Finding the thickness of a film with (11-20) faces at which CdZnS2 (P3m1) reaches a target electron affinity

At what thickness of a film with (11-20) faces is the electron affinity of CdZnS2 (P3m1) equal to 4.02 eV, within 0.02 eV? We answer with PBEsol runs in Quantum ESPRESSO. Runs are possible only at 3.9, 5.9, 7.9 and 9.8 Å.

We begin at 9.8 Å and obtain 4.09 eV.

Since the first run sat at the end of the range and came out too high, the search can move in one direction only. Step: 7.9 Å, giving 4.03 eV.

This is within the tolerance, and the search stops here, after two runs.